# TaNbS5 (Amm2): pressure required for a specified density

Calculations with optB88-vdW in SIESTA 5.4.2 are used to find the pressure at which TaNbS5 (Amm2) has a density of 4.23 g/cm³, within 0.02 g/cm³. Runs are available only at the following settings: 0, 1.5, 3 and 6 GPa.

A first calculation at 6 GPa gives 4.45 g/cm³.
It is known that pressure raises the density. As the value so far is too high, 1.5 GPa is the appropriate next setting. It yields 4.22 g/cm³.
This value is close enough to the target, and the search stops here.